### Using the biaxial strain in the (001) plane to bring the minimum direct gap of Pb5Te4S (I4/mmm) to a chosen value

We wanted to find the biaxial strain in the (001) plane at which Pb5Te4S (I4/mmm) had a minimum direct gap of 0.647 eV, give or take 0.020 eV. For that we ran HSE06 in VASP 6.6.1. We did not relax the structures in these runs. That had been done beforehand with PBEsol. Only the settings -1, 0, +1 and +2 % are admissible for the calculations.

At +1 %, the starting point, the calculation gave 0.790 eV. The value was above the target, but a single point did not show the direction, so we tried +2 % next and got 0.857 eV. The linear estimate from the last two runs put the target at about −1.1 %, so we went to −1 %, the nearest available setting. That gave 0.611 eV. Between −1 % and +1 % the result crossed the target, so 0 % came next. That run gave 0.707 eV. We had bracketed 0.647 eV between the neighbouring settings −1 % and 0 %, but both results missed it by more than the tolerance. −1 % was the closer, with 0.611 eV. If we drew a straight line between the two, it met the target at around −0.6 %.